For 14 crystals of space group Pmma, the aim is to find one with a formation energy of -2.5106 eV/atom (tolerance 0.1000 eV/atom). The formation energy was obtained one candidate at a time, using r2SCAN in VASP.

Earlier calculations provide mean nearest-neighbour distance for all candidates, as summarised below.

| candidate | mean nearest-neighbour distance (Å) |
|---|---|
| IrMo | 2.716 |
| LaGeNO2 | 2.054 |
| NbPt | 2.784 |
| NbMoN2 | 2.200 |
| TiSiO4 | 1.675 |
| AlHgNO | 1.862 |
| BaSrPb2O6 | 2.255 |
| TaMoN2 | 2.186 |
| VMoN2 | 2.103 |
| NiMo | 2.583 |
| ZnCdSnO4 | 2.035 |
| NbWPC | 2.260 |
| SrGaSi | 2.701 |
| TaNbCo4 | 2.485 |

Among crystals of space group Pmma, mean nearest-neighbour distance and formation energy mostly rise together according to earlier results. This trend was used to pick the next candidate.

A first calculation for TaNbCo4 yields -0.0308 eV/atom.

This is too high, so a crystal with a smaller mean nearest-neighbour distance is taken next: TiSiO4, with a mean nearest-neighbour distance of 1.675 Å. It gives -3.1100 eV/atom.

A straight line through the last two results puts the target at a mean nearest-neighbour distance of about 1.833 Å. Of the remaining candidates, AlHgNO comes nearest (1.862 Å), and it gives -1.2215 eV/atom.

No crystal meeting the criterion was identified in three runs. The required mean nearest-neighbour distance is estimated to lie between 1.675 Å and 1.862 Å, judging from the results obtained and the rule followed in the search. None of the candidates not yet computed has a value in that range. The best result was recorded for TiSiO4: -3.1100 eV/atom.